Which of 13 crystals that contain hafnium has a formation energy of -2.78 eV/atom, within 0.09 eV/atom? To answer this, we calculated the formation energy of the candidates one at a time, with SevenNet-0 in SevenNet 0.13.0. Previous calculations provide the mean nearest-neighbour distance for all candidates, which are summarised in the table that follows.

```
candidate              mean nearest-neighbour distance (Å)
HfCoNiSi2 (F222)                                    2.3702
HfRuSb (half-Heusler)                               2.7631
SrZrHfPbO6 (R3m)                                    2.1591
HfNb2CN2 (P3m1)                                     2.2339
Hf2Nb2C3 (I4/mmm)                                   2.2367
Hf2TiGeO8 (P2/m)                                    1.9765
ZrHfW2N4 (P-3m1)                                    2.2154
Zr2HfSiO8 (Pmm2)                                    2.0058
HfSiSn2O8 (Immm)                                    1.9248
ZrHf2Pb3O9 (P4/mmm)                                 2.2520
MgHfO3 (C2/m)                                       1.9711
HfSnPb2O6 (P4/m)                                    2.2056
Hf2SiGeO8 (P-1)                                     1.8744
```

Earlier results for crystals that contain hafnium show that those with a larger mean nearest-neighbour distance mostly also have a higher formation energy, and this was used to guide the choice of candidates.

1. The first candidate was HfCoNiSi2, whose formation energy came out as -0.79 eV/atom.
2. Since the value lay above the target, the next candidate was HfSiSn2O8, which has a smaller mean nearest-neighbour distance of 1.9248 Å, and its calculation returned -2.31 eV/atom.
3. This is too high, so we turned next to a crystal with a smaller mean nearest-neighbour distance, namely Hf2SiGeO8, whose mean nearest-neighbour distance is 1.8744 Å. It gave -2.77 eV/atom.

That matches the target of -2.78 eV/atom, and the search was complete.